At which biaxial strain in the (001) plane does the density of Mg2ZnCdO4 (Pm) reach 4.73 g/cm³, within 0.01 g/cm³? Answered by r2SCAN calculations in the unnamed plane-wave code. Only -0.8, 0, +0.8 and +1.6 % are available as settings.

First run at 0 %: 4.70 g/cm³. So far the value is too low. It is known that stretching a crystal usually lowers its density, so the next run uses −0.8 % and gives 4.73 g/cm³. The target of 4.73 g/cm³ is met within tolerance, so the search stops here.